Which of 13 films with (11-20) faces that contain nickel has a surface energy of 1.33 J/m² within 0.05 J/m²? Candidates are calculated one after the other with EAM in LAMMPS.

Values of mean nearest-neighbour distance for each candidate, from earlier calculations, are listed below.

```
candidate        crystal structure   film  mean nearest-neighbour distance (Å)
Ni2Pd(11-20)                 P-3m1  5.2 Å                               2.4870
Co2NiPd(11-20)                R-3m  3.8 Å                               2.4608
CoNiPd(11-20)                 P3m1  7.8 Å                               2.4850
FeCoNi(11-20)                 P3m1  6.1 Å                               2.4624
FeNi(11-20)                WC type  7.4 Å                               2.4337
Al6Ni(11-20)                  R-3m  7.1 Å                               2.6838
Co2Ni2Pt(11-20)                R3m  3.9 Å                               2.4743
AlNiCu(11-20)                 P3m1  5.4 Å                               2.5025
Al4NiCu2(11-20)                R3m  5.5 Å                               2.5665
Al3Ni(11-20)                  R-3m  5.7 Å                               2.5431
Ni6Pt(11-20)                  R-3m  3.8 Å                               2.4725
Al7Ni(11-20)                 P-6m2  4.2 Å                               2.6863
FeNiPt(11-20)                 P3m1  5.3 Å                               2.4913
```

Among films with (11-20) faces that contain nickel, a larger mean nearest-neighbour distance has mostly been found together with a lower surface energy in earlier results. This trend is used to select candidates.

For Al4NiCu2(11-20), the first candidate, the calculated surface energy is 1.27 J/m².

Too low. Moving to a smaller mean nearest-neighbour distance, the next run is AlNiCu(11-20) (mean nearest-neighbour distance 2.5025 Å), with a result of 1.54 J/m².

Fitting a straight line to the last two points, the target corresponds to a mean nearest-neighbour distance near 2.5523 Å. Al3Ni(11-20), at 2.5431 Å, is the nearest candidate left and yields 1.31 J/m².

The crystal therefore matches the target, and no further candidates are needed.